At which biaxial strain in the (010) plane does the density of VCoSi (Pnma) reach 6.335 g/cm³, within 0.008 g/cm³? We answer this with r2SCAN calculations in VASP. The workflow accepts only 0, +1, +2 and +3 % as settings, so the answer has to come from this list.

At 0 %, the first calculation yields 6.489 g/cm³.

With the value too high, we turn to +2 %, because stretching a crystal usually lowers its density. This run gives 6.375 g/cm³.

From the last two runs, a linear estimate gives about +2.7 %. The nearest setting we can use is +3 %, and it gives 6.330 g/cm³.

That is close enough to the target of 6.335 g/cm³, and the search ends.